Goal: find the pressure at which HC2 (P2_1/c) has a minimum optical phonon frequency of 40.87 cm⁻¹ within 2.00 cm⁻¹, using r2SCAN+D3(BJ) calculations in the unnamed plane-wave code. At settings other than 0, 1, 2 and 3 GPa, no runs can be done.

At 2 GPa, the first run gives 50.84 cm⁻¹.
Since the value is too high and a single run cannot tell the direction, 0 GPa is tried next, giving 37.01 cm⁻¹.
From the last two results, a straight line suggests roughly 0.6 GPa. The nearest choice is 1 GPa, which gives 44.97 cm⁻¹.
Outcome: no setting qualifies. The target, 40.87 cm⁻¹, sits between the results for the adjacent settings 0 GPa and 1 GPa, and both miss the tolerance. Best is 0 GPa, at 37.01 cm⁻¹. A linear estimate places the target near 0.5 GPa.